Question: at which biaxial strain in the (001) plane does the density of VNiPt (Pmmm) reach 12.572 g/cm³, within 0.050 g/cm³? Calculations with MACE-MPA-0 in MACE are used to find out. The available settings are -3, -1.5, 0, +1.5 and +3 %, and no others can be run.

At 0 % the result is 12.793 g/cm³. So far the value is too high. Known from physics: stretching a crystal usually lowers its density. Next run uses +1.5 % and gives 12.546 g/cm³. Close enough to 12.572 g/cm³. Stopped after two runs.